To find where the mean nearest-neighbour distance of MoSiGe (I4mm) equals 2.621 Å within 0.001 Å, we vary the strain along [110] under uniaxial stress and calculate each setting with PBE in VASP. We compute this quantity only at 0, +1.5, +3 and +4.5 %.

At 0 %, the calculation yields 2.637 Å. The search starts at one end of the range, where the value turns out too high. The remaining settings all lie on one side, and the run with +3 % returns 2.626 Å. A linear estimate from the last two runs puts the target near +4.4 %, so we run at +4.5 %, the closest available setting, and obtain 2.622 Å. This run satisfies the tolerance and completes the search.